A target change in volume per atom among point defects in crystals that contain arsenic

A change in volume per atom of -0.719 %, within 0.060 %, is wanted from one of 11 point defects in crystals that contain arsenic. Calculations with MACE-MPA-0 in MACE test the candidates one after another.

From earlier calculations, the candidates have these distances to the site's neighbours:

| candidate | crystal structure | defect | mean distance to neighbours (Å) |
|---|---|---|---|
| Al6SbAs5 | P3m1 | Si-doped, cell of 48 atoms | 2.44 |
| Nb4AsP3 | C2 | 16.7% O | 2.55 |
| AlInBAs3 | P3m1 | Hg-doped, cell of 24 atoms | 2.60 |
| LaNiIrAs2 | P4/nmm | Co-doped, cell of 30 atoms | 2.45 |
| Ga3As2P | P3m1 | Se-doped, +0.5% biaxial strain in the (0001) plane, cell of 24 atoms | 2.59 |
| GaB2As3 | P3m1 | C-doped, cell of 24 atoms | 2.11 |
| Al4AsP3 | P-4m2 | Se-doped, +1.5% biaxial strain in the (001) plane, cell of 32 atoms | 2.56 |
| AlGaIn2As4 | P-42m | Ge-doped, cell of 32 atoms | 2.54 |
| TiCu4As2P2 | P4/mmm | Ge-doped, cell of 36 atoms | 2.69 |
| Cu3AsS4 | I-42m | I-doped, cell of 32 atoms | 2.75 |
| K2GeAs2 | Ibam | 25% Se | 2.66 |

In point defects in crystals that contain arsenic, a larger distance to the site's neighbours tends to come with a larger change in volume per atom. Earlier results show this, and it steers the next pick.

Starting with Ge-doped TiCu4As2P2, we obtain 0.863 %. The result exceeds the target, so a smaller distance to the site's neighbours is needed. Co-doped LaNiIrAs2 has 2.45 Å and gives -0.080 %. This lies above the target. We move to a smaller distance to the site's neighbours and pick Si-doped Al6SbAs5 (2.44 Å). It gives -0.748 %. Si-doped Al6SbAs5 gives -0.748 % and so meets the target. That took three runs.